The lattice parameter c of Sb4Te3S3 (C2/m) is to be brought to 6.8059 Å, within 0.0070 Å, by choosing the pressure. Each run is a PBE+D3(BJ) calculation in VASP. The runs are restricted to 0, 1, 2 and 3 GPa, and no other settings are available.

Starting at 0 GPa, the calculation gives 6.9054 Å. The current result is too high. Given that pressure usually shortens the lattice parameters, 2 GPa is the sensible next choice, and it yields 6.8098 Å. That lies within the tolerance, and the search is complete after two runs.